Determination of the number of layers that yields a prescribed electron affinity in SnS (Pnma)

At which number of layers does the electron affinity of SnS (Pnma) come to 3.594 eV, within 0.020 eV? This is determined below with rev-vdW-DF2 in VASP. The settings considered here are restricted to 1, 2, 3 and 5 layers.

A first calculation at 5 layers gives 3.711 eV. Since the result at the outermost setting already exceeded the target, only settings on one side were left. The calculation was then repeated with 3 layers, which gave 3.607 eV. The result is therefore sufficiently close to the target of 3.594 eV, and no further runs were needed.